Among 10 crystals of space group P2/m that contain sulfur, we seek one with a density of 4.17 g/cm³, allowing a deviation of 0.10 g/cm³. Each candidate is calculated separately with PBE, using VASP.

The table below gives the mean atomic mass of each candidate, which was already known before the search began.

```
candidate,mean atomic mass (u)
Cd6Se5S,91.78
CrCuWS4,61.09
Na2LiBi3S6,72.68
Ge6Se5S,71.89
Sc4S3O3,32.40
GaCdS2Cl,56.34
Sn6Se5S,94.93
Ge4Te2SeS,82.09
Cr2CuS4,42.25
Pb6Se5S,139.18
```

The choice of candidates followed a trend seen in earlier results for crystals of space group P2/m that contain sulfur, where a higher mean atomic mass mostly comes with a higher density.

For Sn6Se5S, the first crystal tried, the result is 5.76 g/cm³. That result is too high, so the next candidate is a crystal with a lower mean atomic mass: CrCuWS4, whose mean atomic mass is 61.09 u. It gives 5.25 g/cm³. Being above the target, this calls for a lower mean atomic mass. The next candidate is therefore Sc4S3O3, whose mean atomic mass of 32.40 u leads to 3.36 g/cm³. According to a linear estimate based on the last two results, a mean atomic mass of about 44.70 u should meet the target. Of the remaining candidates, Cr2CuS4 lies closest at 42.25 u, and the calculation returns 4.22 g/cm³. This crystal is therefore the one the search was looking for, found after four runs.